Exercise: at which strain along [0001] under uniaxial stress does the uniaxial stress of SrScCu10 (P6/mmm) reach 1.7 GPa, within 0.4 GPa? We answer this with PET-OMat-S calculations in UPET 0.3.1. Consider only -3, -1.5, +1.5 and +3 %, since runs at any other setting are not possible here.

The run at -1.5 % returns -1.9 GPa.

The value so far is too low. Since more stretching needs more tensile stress, the next setting is +3 %. It gives 3.7 GPa.

A straight line through the last two runs reaches the target at about +1.4 %. The nearest available setting is +1.5 %, which gives 1.9 GPa.

The value is accepted. In total, three runs were made.